For NbP (I4_1md), we look for the share of Nb replaced by Ta that brings the maximum zone-centre vibration frequency to 398.36 cm⁻¹, allowing a deviation of 0.60 cm⁻¹, and we do so by running PBE calculations in the unnamed plane-wave code. Here the choice is limited: a run can be performed at 0, 25, 50, 75 and 100 %, and at no other setting.

Starting at 75 %, we obtain 404.75 cm⁻¹.

The value is above the target, but from one run alone we cannot tell in which direction to go. A second run at 50 % gives 401.24 cm⁻¹.

If we draw a straight line through the last two results, it meets the target at roughly 29 %. We therefore run at 25 %, the closest setting available, and obtain 398.61 cm⁻¹.

The result therefore lies close enough to the target of 398.36 cm⁻¹, and we stop after three runs.